For HfC (rock salt), the volume per atom depends on biaxial strain in the (001) plane. The aim is a value of 12.346 Å³, within 0.020 Å³. The calculations are done with PBEsol in VASP. The settings at which a calculation may be performed are restricted to -1, -0.5, 0, +0.5 and +1 %.

At 0 %, the first run yields 12.206 Å³. So far the result was too low. It is known that stretching a crystal usually gives it more volume. That pointed to +0.5 % as the next setting. The run gave 12.304 Å³. The result came closer to the target. The next run moves further, to +1 %. It yields 12.403 Å³. Here the search stops without success. The results for +0.5 % and +1 % lie on either side of 12.346 Å³. No setting sits between these two. Neither result falls within the tolerance. Of the two, +0.5 % is closer, giving 12.304 Å³. A linear estimate places the target near +0.71 %.